### Pressure and the lattice parameter a of YAlO3 (R-3)

The aim is to find the pressure at which YAlO3 (R-3) has a lattice parameter a of 5.21 Å within 0.01 Å, using revPBE calculations in VASP. Runs are available only at 0, 2, 4 and 8 GPa.

At 0 GPa, the starting point, the result is 5.28 Å.

Because pressure usually shortens the lattice parameters, a value that is too high calls for a move toward 4 GPa. That run gives 5.24 Å.

A straight line through the last two runs reaches the target at about 7.0 GPa. The nearest available setting, 8 GPa, gives 5.21 Å.

This meets the target of 5.21 Å within the allowed deviation. No further runs are needed.